**Crystals of space group R-3m with a chosen Young's modulus**

Using UPET with PET-OMat-S, the Young's modulus is calculated for one of 13 crystals of space group R-3m after another, until one comes within 10.00 GPa of 249.59 GPa. From earlier calculations, the candidates have the following values of volume per atom.

| candidate | volume per atom (Å³) |
|---|---|
| Sc2TeSe | 23.06 |
| CoCu5 | 13.99 |
| NbCr4C5 | 9.10 |
| Ti2Ni3S2 | 13.55 |
| CoNiPt2 | 13.51 |
| Al6InN7 | 9.05 |
| AgAu4 | 17.90 |
| NbSnH4 | 9.13 |
| GdYBi2 | 32.36 |
| GdLuTe2 | 29.11 |
| Li4SeS | 16.68 |
| Li4InAgSn2 | 18.61 |
| V2PN | 11.24 |

As a guide, earlier results show that crystals of space group R-3m with a larger volume per atom mostly have a lower Young's modulus. Starting with Al6InN7, the calculation gives 404.85 GPa. Since the result is above the target, a crystal with a larger volume per atom comes next. AgAu4, at 17.90 Å³, gives 31.15 GPa. The last two results, joined by a straight line, suggest a volume per atom of about 12.73 Å³. Next is therefore CoNiPt2, at 13.51 Å³, the nearest remaining candidate, giving 243.32 GPa. This crystal is within the tolerance, and the search is complete.